# Finding the biaxial strain in the (11-20) plane that gives AlN (wurtzite) a chosen minimum direct gap

The task: find the biaxial strain in the (11-20) plane at which AlN (wurtzite) has a minimum direct gap of 6.008 eV, give or take 0.007 eV. Calculations with TASK, run in GPAW, will answer it. For the geometry, the structures were taken as relaxed earlier with r2SCAN. Keep in mind that runs can only be done at the following settings: -2.25, -1.5, -0.75 and 0 %.

Our first try is at 0 %, and it gives 5.856 eV.

At this point the search has one direction open: the first run used an end setting and its value was too low. So -1.5 % is next, and it gives 5.969 eV.

Using a straight line through the two latest results, the estimate is about -2.02 %. The closest setting we can use is -2.25 %, and it yields 6.005 eV.

We are now within the tolerance, which ends the search after three runs.